Which pressure brings the electronic permittivity of GeO2 (rutile) to 4.26, within 0.01, was established by successive LDA calculations with Quantum ESPRESSO. The crystal structures used in these calculations had previously been relaxed with PBEsol. Calculations are available only at 0, 3, 6, 9 and 12 GPa, so the search is confined to these settings.

A first run at 12 GPa produces 4.22. With the first run placed at one end of the range of settings and its result too low, the remaining candidates all lay on one side, and the following run, at 6 GPa, gave 4.31. A linear estimate based on the two most recent runs places the target near 9.3 GPa, so the next calculation is made at 9 GPa, the closest available setting. It yields 4.26. This is close enough to the target of 4.26, and the search ended after three runs.